### Finding the pressure that gives FeSb2 (Pnnm) a chosen volume per atom

Using the unnamed code with PBEsol, we search for the pressure at which the volume per atom of FeSb2 (Pnnm) equals 19.19 Å³ to within 0.03 Å³. Only the following settings can be computed: -2, -1, 0, 0.3, 0.7, 1.5, 3, 5, 7.5 and 10 GPa.

We begin at 0 GPa, which gives 19.29 Å³.

The result is too high. Physics helps with the next choice here: pressure lowers the volume per atom. Following this, we move to 3 GPa, which gives 18.84 Å³.

A linear estimate from the last two runs points to about 0.67 GPa. The nearest setting we can use is 0.7 GPa, and it gives 19.18 Å³.

This value is close enough to the target, so the search is finished.